Goal: find the pressure at which ZrNb5N6 (R32) has a mean nearest-neighbour distance of 2.210 Å, within 0.001 Å. We use r2SCAN calculations in VASP. Values are available at 0, 1.5, 3 and 6 GPa. Other settings have no entries.

The search begins at 0 GPa, with a result of 2.221 Å.

So far the result is too high. We know that pressure usually brings the atoms closer together. This points to 1.5 GPa, which gives 2.217 Å.

A straight line through the last two runs reaches the target at about 4.1 GPa. The nearest available setting is 3 GPa. It gives 2.214 Å.

Drawing a straight line through the last two results puts the target near 5.0 GPa. The closest setting we can use is 6 GPa. The result is 2.208 Å.

No setting meets the target. 3 GPa and 6 GPa are neighbours, and the target of 2.210 Å lies between their results. Neither result is within the tolerance. The closest is 6 GPa, with 2.208 Å. A straight line between the two results reaches 2.210 Å at about 5.0 GPa.